Searching crystals that contain tin for a given formation energy

Among 16 crystals that contain tin, we look for one with a formation energy of -1.60 eV/atom, within 0.10 eV/atom, calculating each candidate separately with RPBE in SIESTA 5.4.2.

The volume per atom of each candidate is known from earlier calculations and is listed below.

\begin{tabular}{lrr}
\hline
candidate & structure & volume per atom (Å³) \\
\hline
SiSn & C2/c & 28.3 \\
NbGe2Sn & P-4m2 & 29.5 \\
Hf2SnO6 & C222 & 25.1 \\
SnO2 & I-42d & 22.9 \\
TiSi2SnO8 & Pmmm & 10.2 \\
SnO2 & P6\_222 & 23.7 \\
Si2SnO6 & C2 & 14.9 \\
ZnCd3Sn2Se5S & P3m1 & 32.1 \\
CuAuSn8 & C222 & 26.7 \\
SnGeSiC & P3m1 & 19.8 \\
SiGe2Sn & P-4m2 & 27.0 \\
SiGe2Sn & Cm & 26.9 \\
WSnO5 & Pmn2\_1 & 15.1 \\
Ni3SnPbS2 & R-3m & 18.6 \\
SnSe & rock salt & 29.5 \\
Hf2TiSnO8 & Cm & 14.0 \\
\hline
\end{tabular}

For crystals that contain tin, earlier results suggest that the volume per atom and the formation energy tend to rise together. Candidates with a larger volume per atom are therefore expected to have a higher formation energy.

We start with Si2SnO6, which gives -2.07 eV/atom.

The result lies below the target. The next candidate therefore has a larger volume per atom: Ni3SnPbS2, at 18.6 Å³, which gives -0.26 eV/atom.

Next comes WSnO5, whose volume per atom of 15.1 Å³ is closest to the linear estimate of 15.9 Å³. Its result is -1.59 eV/atom.

That matches the target of -1.60 eV/atom, so this is the crystal that was sought.